The aim here is a c-axis product of resistivity and mean free path of 16.098 ×10⁻¹⁶ Ω m² for CuPt (R-3m), to within 0.200 ×10⁻¹⁶ Ω m², by adjusting the biaxial strain in the (0001) plane. Each trial is a calculation with PBEsol in VASP. Only the following settings can be computed: 0, +1, +2 and +3 %.

We begin at 0 %, which gives 14.861 ×10⁻¹⁶ Ω m². The first run already used a setting at one end of the available range, and its result came out too low. That leaves only settings on one side to try, so the next run uses +2 %. It gives 17.719 ×10⁻¹⁶ Ω m². If the result changed in a straight line, the target would lie at about +0.9 %. The run at +1 %, the nearest available setting, gives 16.120 ×10⁻¹⁶ Ω m². The value now falls within the accepted range around the target, so the search is complete after three runs.